Using SIESTA 5.4.2 and WC, we sought the biaxial strain in the (001) plane at which the strain normal to the plane of CaZnAg (C2/m) comes to 1.5 %, with a tolerance of 0.1 %. The possible settings are -1.5, -0.75, +0.75 and +1.5 %, and no others.

The first run, at +0.75 %, gives -0.6 %. The value so far is too low. Since a crystal that is stretched in a plane usually gets thinner across it, the next setting is -1.5 %, which gives 1.5 %. That is within tolerance, so no further run is needed. The search took two runs.